## Identifying a crystal with a given density among crystals of space group Amm2 that contain oxygen

To determine which of 9 crystals of space group Amm2 that contain oxygen has a density of 3.76 g/cm³ (tolerance 0.10 g/cm³), successive MACE-MPA-0 calculations were performed in MACE, one candidate at a time. The candidates and their known mean atomic masses are listed in the table below.

| candidate | mean atomic mass (u) |
|---|---|
| Be3CdO4 | 25.43 |
| TiWO5 | 44.53 |
| RbTaO3 | 62.88 |
| CaTiO3 | 27.19 |
| NaLaNi2O4 | 42.91 |
| TaPb2BiO6 | 90.03 |
| Ba3ZrTiSnO9 | 54.25 |
| Zr2TlSbO6 | 60.46 |
| NaLaZr2O6 | 44.03 |

Among crystals of space group Amm2 that contain oxygen, earlier results show that a higher mean atomic mass generally goes with a higher density. This trend guided the choice of candidates.

NaLaZr2O6 was calculated first, with a density of 5.01 g/cm³. With the result above the target, the search moved to CaTiO3, whose mean atomic mass is lower at 27.19 u, and obtained 3.75 g/cm³. As the value lies within the tolerance, this is the crystal sought, found after two runs.